We searched for the pressure that brought the volume per atom of TiPbTeO2 (I4mm) to 16.1 Å³, within 0.1 Å³, using r2SCAN calculations in the unnamed plane-wave code. Calculations were possible only at 0, 5, 10 and 20 GPa, so the search was restricted to these settings.

A first run was made at 0 GPa. It gave 17.8 Å³.

The next setting followed from physics: pressure lowers the volume per atom. As the value was too high, we ran 5 GPa, which gave 16.8 Å³.

A linear estimate from the last two runs put the target at about 8.5 GPa, so we ran at 10 GPa, the closest setting available. It gave 16.1 Å³.

This was within the tolerance, and the search ended there.